Here is the question. Which of these 13 crystals that contain silicon has a band gap of 3.5 eV, within 0.2 eV? We calculate the band gap one candidate at a time, with AM05 in ABINIT 10.8.3. One point on the geometry. The structures come from an earlier relaxation with PBEsol. Each candidate comes with a known mean atomic mass. The table shows these values.

```
candidate              mean atomic mass (u)
Ti2TaNbV4Si8 (Amm2)                      50
Si3Ge (P-4m2)                            39
ZrTa7Si8 (Amm2)                          99
ZnSiBiSb (I2_12_12_1)                   106
ZrSiC2 (P6_3mc)                          36
PtSi (Pnma)                             112
Zr2SiGeO8 (I-4)                          34
TiSiO4 (Cmcm)                            23
TiSiO4 (F-43m)                           23
TiNbV2Si4 (Pmm2)                         44
ZrHf2SiO8 (I-4m2)                        50
MgSiS3 (Cc)                              30
Mg4TiSiO8 (F-43m)                        22
```

Earlier results for crystals that contain silicon show a trend. Those with a higher mean atomic mass mostly have a smaller band gap. We use this to guide the choice.

We start with Zr2SiGeO8. The result is 4.1 eV. That is too high. So we want a crystal whose mean atomic mass is higher. We take TiNbV2Si4, with a mean atomic mass of 44 u. It gives 0.0 eV. Use the last two results for a linear estimate. It gives a mean atomic mass near 35 u. The best match left is ZrSiC2, at 36 u, which gives 0.7 eV. Look at the window first. By our rule and the results, the mean atomic mass we want sits between 34 u and 36 u. Now look at what is left to try. Nothing untried lands between those two values. The nearest result came from Zr2SiGeO8, with 4.1 eV.